# Target band gap of Ba2SrTi3O9 (Cmmm): scan over share of Ti replaced by Hf

This search looked for the share of Ti replaced by Hf at which Ba2SrTi3O9 (Cmmm) had a band gap of 3.54 eV, within 0.07 eV. All runs used PBEsol+U in SIESTA. Runs could be carried out only at 0, 33.3, 66.7 and 100 %.

A first run was made at 33.3 %. It gave 2.38 eV.

The value was below the target. Since a single run gave no direction, we tried 66.7 % next, which gave 2.74 eV.

The change was in the right direction but too small, so we went on to 100 % and obtained 3.52 eV.

The value fell within the tolerance around the target of 3.54 eV, which ended the search.